### Young's modulus among crystals of space group R-3m that contain arsenic

To find which of 10 crystals of space group R-3m that contain arsenic came to a Young's modulus of 184.7 GPa, within 6.0 GPa, candidates were calculated singly in MACE with MACE-MPA-0. The following table lists the mean nearest-neighbour distance of every candidate, as obtained in earlier calculations.

| candidate | mean nearest-neighbour distance (Å) |
|---|---|
| MgSiAs2 | 2.6022 |
| Ge3Sn3As8 | 2.6035 |
| Cd2AsI | 2.9283 |
| BaAu4As2 | 2.7875 |
| Sc2AsSe | 2.7181 |
| CaHfAs2 | 2.7918 |
| Ti2InFe4As | 2.4405 |
| In2AsP | 2.7905 |
| Zr5As3C2 | 2.5293 |
| Hf5As4C | 2.5827 |

The choice of candidates followed earlier results for crystals of space group R-3m that contain arsenic, in which a larger mean nearest-neighbour distance mostly came with a lower Young's modulus.

The calculation for Cd2AsI, the starting candidate, gave 17.3 GPa. Too low. The search moved to a smaller mean nearest-neighbour distance and chose Hf5As4C, at 2.5827 Å, which gave 188.9 GPa. With this result the crystal sought was found, and no further candidates were calculated.